# Share of O replaced by P as a means to set the lattice parameter a of SrSnO3 (Imma)

The question is at which share of O replaced by P the lattice parameter a of SrSnO3 (Imma) reaches 5.7176 Å, within 0.0200 Å. Calculations with r2SCAN in the unnamed plane-wave code answer it. Values can be obtained at 0, 2.78, 4.17 and 16.67 %, but not in between.

The first run, at 4.17 %, gives 5.7961 Å. This lies above the target. To find the direction, a second run is made at 2.78 %. The result is 5.7909 Å.

The last step went the right way, but not far enough. The next run is at 0 %, further on. It gives 5.7175 Å. At 0 %, the value is 5.7175 Å. This meets the target.